We searched 12 crystals that contain cadmium for a band gap of 1.796 eV within 0.100 eV, running r2SCAN in GPAW on one candidate at a time. All structures had first been relaxed with PBEsol.

The table gives the mean atomic mass of each candidate, known in advance.

| candidate | structure | mean atomic mass (u) |
|---|---|---|
| Cd3As2 | Pn-3m | 97.4 |
| Ga4CdSnO8 | F-43m | 45.6 |
| K4CdAs2 | R-3m | 59.8 |
| CdS | zinc blende | 72.2 |
| CdSnTeSe | R3m | 109.4 |
| ZrCdO3 | R32 | 50.3 |
| Cd4CuRh | I422 | 102.7 |
| Ga2CdS4 | spinel | 54.3 |
| MgSc2In2CdO8 | Pm | 41.7 |
| Al2CdS4 | spinel | 42.1 |
| CdTe | wurtzite | 120.0 |
| In2CdS4 | spinel | 67.2 |

Earlier results for crystals that contain cadmium showed that those with a higher mean atomic mass mostly had a smaller band gap, and this guided the choice.

1. First, ZrCdO3 was calculated and gave 3.045 eV.
2. This was too high, so the next candidate had a higher mean atomic mass: CdS, at 72.2 u. It gave 1.560 eV.
3. From a straight line through the two latest results, the target lay near a mean atomic mass of 68.7 u. We took In2CdS4, at 67.2 u, and obtained 1.854 eV.

This was the crystal being looked for, and the search ended there.